Calculations with PBE0@PBE in GPAW 26.7.0 determine at which biaxial strain in the (001) plane the minimum direct gap of Al4AsP3 (Cm) reaches 3.06 eV within 0.02 eV. The calculations use structures previously relaxed with PBE. Runs exist for 0, +1.2, +2.4 and +3.6 % and for no other setting.

At 0 %, the first run yields 3.09 eV. The first run used an extreme setting and gave a value above the target, so only settings on one side remain. The next is +2.4 %, which gives 2.90 eV.

The results at 0 % and +2.4 % bracket the target. A run at +1.2 %, between the two, gives 3.05 eV. This lies within tolerance, so the search stops after three runs. Interpolation between the runs places exactly 3.06 eV at about +0.90 %.

The runs described above are summarized in the following table, in order of execution.

```
strain (%),minimum direct gap (eV)
0,3.09
2.4,2.90
1.2,3.05
```